Calculations with PBE in ABINIT 10.8.3 are used to search 12 crystals of four elements for one with a minimum direct gap of 1.7 eV, within 0.1 eV. Only one candidate is calculated at a time.

Earlier calculations provide the formation energy for every candidate, as given in the following table.

```
candidate            formation energy (eV/atom)
GaInAsP (R3m)                           -0.2978
Al4Sb2AsP (R3m)                         -0.3054
BaZr2PbO6 (Amm2)                        -2.8504
YScAl2O6 (R32)                          -3.2007
ZrTiPb2O6 (Pmm2)                        -2.3604
KLiPdBr4 (Pmmm)                         -1.1122
Sc2AlGa2N5 (I4mm)                       -0.9629
Ga2InB3N6 (P3m1)                        -0.1699
BaCaZr2O6 (Amm2)                        -3.2056
Cd5TeSe2S2 (I-4m2)                      -0.5881
Hf4SN4O (Cm)                            -1.7488
Cs4TaBiCl12 (P-3m1)                     -1.6711
```

The selection is guided by earlier results for crystals of four elements, in which a higher formation energy mostly accompanies a smaller minimum direct gap. The first candidate is BaCaZr2O6, and its minimum direct gap is found to be 3.7 eV. The value lies above the target. A candidate with a higher formation energy is therefore needed, and Hf4SN4O, with -1.7488 eV/atom, is calculated, giving 3.2 eV. A value above the target calls for a crystal with a higher formation energy. The choice falls on Cd5TeSe2S2 (-0.5881 eV/atom), which yields 0.4 eV. If the last two results are joined by a straight line, the target corresponds to a formation energy of roughly -1.1270 eV/atom. Among those not yet calculated, KLiPdBr4 (-1.1122 eV/atom) is nearest, and the result is 0.9 eV. A straight line through the last two results puts the target at a formation energy of about -1.9508 eV/atom. Of the remaining candidates, Cs4TaBiCl12 comes nearest (-1.6711 eV/atom), and it gives 1.5 eV. On the basis of the results obtained and the rule used to guide the search, the required crystal is expected to have a formation energy between -1.7488 eV/atom and -1.6711 eV/atom. None of the candidates not yet calculated falls within this interval. The closest value found is that of Cs4TaBiCl12, 1.5 eV, and the search is therefore ended after five runs.